### Tuning the volume per atom of AlGa3O6 (R3) by biaxial strain in the (0001) plane

I want to find the biaxial strain in the (0001) plane at which AlGa3O6 (R3) has a volume per atom of 10.93 Å³, within 0.03 Å³. For this, I run GFN1-xTB calculations in tblite 0.8.0. The set of settings I can compute is fixed to 0, +1.5, +3 and +4.5 %, and no other setting can be checked.

The first run, at 0 %, gives 10.33 Å³. The result so far is too low. Since stretching a crystal usually gives it more volume, I move to +1.5 %, which gives 10.53 Å³.

A straight line through the last two runs reaches the target at about +4.5 %. The nearest available setting is +4.5 %, which gives 10.93 Å³. This is within the tolerance, so I stop here.